# Search over strain along [0001] under uniaxial stress for a target mean nearest-neighbour distance in Co2Ir (CdI2 type)

At which strain along [0001] under uniaxial stress does the mean nearest-neighbour distance of Co2Ir (CdI2 type) come to 2.4674 Å, within 0.0030 Å? We answer this with calculations using LDA in SIESTA. We restrict the calculations to the settings -2.4, -1.2, 0, +1.2 and +2.4 %, since the setup admits no others.

We start at 0 % and obtain 2.4447 Å. So far the value is too low. We know that stretching a crystal usually moves its atoms apart. The next run therefore uses +1.2 % and returns 2.4574 Å. A straight line through the last two runs reaches the target at about +2.1 %. The nearest available setting is +2.4 %, and it gives 2.4673 Å. This is close enough to the target of 2.4674 Å, and the protocol ends after three runs.